We want to find the strain along [1-100] under uniaxial stress at which the volume per atom of MnZn3 (P6_3/mmc) comes to 13.29 Å³, to within 0.01 Å³, and use PBEsol calculations in VASP 6.6.1 for this purpose. The calculations can only be run at the following settings: -1, 0, +1 and +2 %.

At -1 %, the starting point, the result is 13.19 Å³. Our current result is too low. We know from physics that stretching a crystal usually gives it more volume. This points to 0 % as the next setting, and the calculation gives 13.24 Å³. A straight line through the last two runs reaches the target at about +1.0 %. The nearest setting available is +1 %, which gives 13.29 Å³. This agrees with the target within the tolerance, which concludes the search.

The runs described above are listed in the next table in the order in which they were made.

| strain (%) | volume per atom (Å³) |
|---|---|
| -1 | 13.19 |
| 0 | 13.24 |
| 1 | 13.29 |